We had 10 crystals of space group P-4m2 that contain tin and wanted one with a Grüneisen parameter of 0.518, give or take 0.050. Each candidate took its own PET-OMAD-S calculation in UPET 0.3.1, one after the other. From earlier calculations we already had the shear modulus of each candidate, listed below.

| candidate | shear modulus (GPa) |
|---|---|
| Si5Sn3 | 31.7 |
| HfTiNi2Sn2 | 69.3 |
| SiGe2Sn | 28.4 |
| Si2GeSn | 36.4 |
| ZrTiNi2Sn2 | 69.3 |
| ZrHfNi2Sn2 | 70.3 |
| Si7Sn | 39.8 |
| SiSnC2 | 99.8 |
| Ge2SnPb | 17.2 |
| Hf2Ni2GeSn | 73.2 |

Earlier results for crystals of space group P-4m2 that contain tin showed that those with a higher shear modulus mostly had a larger Grüneisen parameter. We used that to guide the choice. We picked Hf2Ni2GeSn to start with, and it came out at 1.546. It was too high, so we went for a crystal with a lower shear modulus. That was SiGe2Sn, at 28.4 GPa, and it came out at 0.524. This was the crystal we wanted, so we stopped there.